At what strain along [100] under uniaxial stress does the uniaxial stress of GaAlAs2 (P-4m2) reach 0.502 GPa, within 0.100 GPa? Calculations with LDA in VASP answer the question. The calculations could be run only at -1, -0.5, +0.5 and +1 %.

At +1 %, the first calculation yields 1.119 GPa. The result is too high. Basic physics says that more stretching needs more tensile stress. This makes -0.5 % the sensible next setting. It returns -0.573 GPa. A straight line through the last two runs reaches the target at about +0.45 %. The nearest available setting is +0.5 %, which gives 0.568 GPa. That counts as a match for 0.502 GPa. The search stops after three runs.